This work finds, by PBE calculations with SIESTA 5.4.2, the pressure for which the lattice parameter c of ZrTi9Ge6 (Amm2) equals 7.515 Å to within 0.007 Å. We considered exclusively the values 0, 3, 6 and 9 GPa.

A first calculation at 0 GPa returns 7.568 Å.

The value so far is too high. Since pressure usually shortens the lattice parameters, the next run uses 3 GPa and gives 7.515 Å.

This value is within the tolerance, and the search stops here after two runs.